The question is at which pressure the volume per atom of GaGe2SbTe5 (P3m1) reaches 26.00 Å³, within 0.09 Å³. I answered it with LDA calculations in SIESTA. The choice is limited to 0, 1, 2, 3 and 4 GPa, so any answer has to be one of those.

At 0 GPa the result is 27.29 Å³. At this point the result is too high. The physics helps here: pressure lowers the volume per atom. So 1 GPa is the sensible next step, and it returns 26.79 Å³.

A straight line through the last two runs reaches the target at about 2.6 GPa. The nearest available setting is 3 GPa, which gives 25.95 Å³. That is within the tolerance, so the search stops here.